**How the biaxial strain in the (001) plane sets the minimum direct gap of SiGe2Sn (P-4m2)**

Our aim is a minimum direct gap of 0.91 eV for SiGe2Sn (P-4m2), within 0.01 eV, by choosing the biaxial strain in the (001) plane. We find the right setting through PBE0 calculations done with VASP. The crystal structures were not relaxed with the same method. That step had already been done with PBE. Only the following settings can be computed: -1, 0, +1 and +2 %.

We begin at 0 %, which gives 1.10 eV.

This is too high, and a single run does not tell us which way to go, so we make a second run at +2 %. It gives 0.91 eV. This is within the tolerance, so the search ends here.